Calculations with optB88-vdW in CP2K are used to identify which of 12 crystals that contain aluminium reaches an effective hole mass of 0.32 mₑ, within 0.03 mₑ. The candidates are treated one at a time. The atomic positions and cell shapes come from a prior relaxation at the PBEsol level.

Each candidate's band gap is known from earlier work of this kind and is shown in the following table.

\begin{tabular}{lrr}
\hline
candidate & structure & band gap (eV) \\
\hline
Al5InP6 & P31m & 2.039 \\
GaAlAs2 & P-4m2 & 1.036 \\
Al2GaAs3 & Imm2 & 1.365 \\
KAlSiO4 & P6\_3 & 4.501 \\
Al3AsP2 & P3m1 & 1.508 \\
AlGa4As3P2 & R3m & 0.809 \\
Al6GaBN8 & Pm & 3.891 \\
AlP & wurtzite & 2.102 \\
Al2In3BN6 & Cm & 1.024 \\
AlN & wurtzite & 4.430 \\
YAlGa2N4 & R3m & 0.868 \\
Sc2AlN3 & I4/mmm & 0.301 \\
\hline
\end{tabular}

For crystals that contain aluminium, earlier work suggests a general tendency: where the band gap is larger, the effective hole mass is mostly larger as well. The search makes use of this. The first calculation, for AlN, yields 0.70 mₑ. With the value above the target, Al6GaBN8 is chosen for its smaller band gap of 3.891 eV. Its result is 0.85 mₑ. Contrary to expectation, Al6GaBN8 lies further from the target. The band gap alone does not decide the outcome, and the search goes on. With the value above the target, AlP is chosen for its smaller band gap of 2.102 eV. Its result is 0.46 mₑ. A linear estimate from the last two results gives a band gap of about 1.460 eV. Al3AsP2 is nearest among those left. Its band gap is 1.508 eV, and it gives 0.32 mₑ. That matches the target of 0.32 mₑ, so this crystal is the one being looked for.